The task is to find the biaxial strain in the (001) plane at which TaAs (I4_1md) has a maximum zone-centre phonon frequency without LO shift of 263 cm⁻¹. A deviation of 1 cm⁻¹ is allowed. Each run is a calculation with MACE-MPA-0, done in MACE 0.3.16. Only the following settings can be computed: -1, -0.5, 0, +0.5 and +1 %.

The first setting is 0 %. The value there is 257 cm⁻¹. This is too low. One run does not show which way to go. So a second run is made at -0.5 %. It gives 261 cm⁻¹. We moved in the right direction but fell short. We go on to -1 %. The result is 266 cm⁻¹. No setting meets the tolerance. The target 263 cm⁻¹ falls between the results for -1 % and -0.5 %, which are neighbouring settings. The closer of the two is -0.5 %. It gives 261 cm⁻¹. A linear estimate puts the target at about -0.70 %.